## Finding the pressure that gives GaInS2 (P-6m2) a chosen mean nearest-neighbour distance

The task is to find the pressure at which GaInS2 (P-6m2) has a mean nearest-neighbour distance of 2.431 Å. A result within 0.001 Å counts. We use PET-MAD-S 1.6+D3(BJ) in UPET 0.3.1. We can only run the calculation at a fixed set of settings. These are 0, 0.5, 1, 1.5 and 2 GPa.

Our starting point is 2 GPa. There the value is 2.414 Å. So far the value is too low. Since pressure usually brings the atoms closer together, the search moves to 1 GPa. That run gives 2.422 Å. A linear estimate gives about -0.12 GPa. We pick 0 GPa, the closest available setting. The run gives 2.431 Å. This is close enough to the target of 2.431 Å. We stop here.